Calculations with rev-vdW-DF2 in Quantum ESPRESSO 7.5 are carried out on 11 sheets that contain selenium, one at a time, to find one with a minimum direct gap of 1.115 eV, within 0.030 eV. Earlier calculations provide the mean nearest-neighbour distance for every candidate, as summarised in the following table.

| candidate | form | mean nearest-neighbour distance (Å) |
|---|---|---|
| GaIn3Se2S2 | single layer | 2.5135 |
| AgBiP2Se6 | single layer | 2.3472 |
| SnSeS | parallel, Se over Sn | 2.6454 |
| GaIn5Se4S2 | single layer | 2.5723 |
| MoSe2 | 5 layers | 2.5366 |
| Sn2SeS3 | single layer | 2.6103 |
| Sc2GeTe2Se2 | single layer | 2.7187 |
| In2SeS | parallel, S over In | 2.6051 |
| W2SeS3 | single layer | 2.4342 |
| WSeS | single layer | 2.4617 |
| WTeSe | 4 layers | 2.6177 |

Among sheets that contain selenium, a larger mean nearest-neighbour distance has mostly been found together with a smaller minimum direct gap in earlier results, and the search is directed accordingly.

Starting with GaIn5Se4S2, the result obtained is 1.582 eV. The value lies above the target. The search therefore moves to Sc2GeTe2Se2, whose mean nearest-neighbour distance of 2.7187 Å is larger, and obtains 0.651 eV. From the last two results, a linear estimate indicates a mean nearest-neighbour distance of approximately 2.6457 Å. The next candidate is therefore SnSeS (2.6454 Å), with the result 0.973 eV. A straight line through the last two results places the target at a mean nearest-neighbour distance of about 2.6131 Å. Of the remaining candidates, Sn2SeS3 comes closest, at 2.6103 Å, and gives 0.983 eV. Being below the target, this result points to a crystal with a smaller mean nearest-neighbour distance. In2SeS, whose mean nearest-neighbour distance is 2.6051 Å, gives 1.096 eV. This crystal meets the criterion, and no further candidates need to be examined.